For ZrHf2MoN4 (P3m1), I searched for the pressure that gives a lattice parameter c of 11.2974 Å within 0.0030 Å, using calculations with PBEsol in VASP 6.6.1. I could only run the calculations at 0, 2.5, 5, 7.5 and 10 GPa.

My first run, at 2.5 GPa, gave 11.3441 Å. The value so far was too high. Since pressure usually shortens the lattice parameters, I moved to 7.5 GPa, which gave 11.3116 Å. The straight line through the two most recent points meets the target at about 9.7 GPa, so I chose 10 GPa as the nearest possible setting. This gave 11.2963 Å. Since this lies within the tolerance, I took it as the final result and stopped.